## Pressure required for a target change in volume per atom in La4InSi4Sn (P4/m)

Search over pressure for La4InSi4Sn (P4/m). Goal: change in volume per atom -4.45 % ± 0.30 %. Each run uses PBE in VASP. The available settings are limited to 1.5, 3, 4.5 and 6 GPa.

First run, at 1.5 GPa: -2.37 %. Run one sat at the edge of the available settings and came out too high. With one side left to search, 3 GPa is next. Result: -4.55 %. This is within tolerance. The search ends. Exactly -4.45 % corresponds, by interpolation, to about 2.93 GPa.